The question was at which share of Br replaced by Cl the formation energy of Sc2PBr3 (P4/mmm) reaches -1.602 eV/atom, within 0.010 eV/atom. We answered it with PBE calculations in VASP 6.6.1. Calculations could be set up at 0, 33.3, 66.7 and 100 % and at no other settings.

A first run was made at 0 % and gave -1.326 eV/atom. After the first run at the end of the range gave too high a value, the only settings left were on one side of it. We ran 66.7 % next. The result was -1.484 eV/atom.

This moved toward the target without reaching it, so we continued to 100 %. The result was -1.596 eV/atom. It lay within the tolerance, and the search stopped there.